## Finding the share of Te replaced by Se that gives Bi2Te3 (R-3m) a chosen lattice parameter c

In this part I wanted to find out at which share of Te replaced by Se the lattice parameter c of Bi2Te3 (R-3m) reaches 9.945 Å, within 0.020 Å. To answer this I ran calculations with PET-OMat-S+D3(BJ) in UPET. My calculations are limited to the settings 0, 33.3, 66.7, 83.3 and 100 %.

At 33.3 %, where I began, the value came out as 10.296 Å. The first result was too high. To see which direction would bring it down, I also calculated at 0 % and got 10.406 Å.

The last step went the wrong way, so I went to 66.7 % on the other side. This gave 10.000 Å. A linear estimate from the last two runs put the target at about 76 %. I could not use that value exactly, so I ran 83.3 % instead and obtained 9.944 Å. The result is within the tolerance, which ended the search after four runs.